### Adjustment of shear strain between [110] and [001] to set the minimum direct gap of GaAs (zinc blende)

Sought: the shear strain between [110] and [001] that gives GaAs (zinc blende) a minimum direct gap of 0.392 eV ± 0.005 eV. Method: LDA. Program: GPAW. Calculations are available only at 0, +0.75, +1.5 and +2.25 %.

At 0 %, the calculation yields 0.453 eV.

The value from the first run, taken at the outermost setting, was too high. This left one side of the range open, and +0.75 % was tried next, with the result 0.421 eV.

By a linear estimate from the two latest runs, the target lies at about +1.43 %. The run is made at +1.5 %, the nearest possible setting, and gives 0.390 eV.

This is within the tolerance of the target, and the search ends.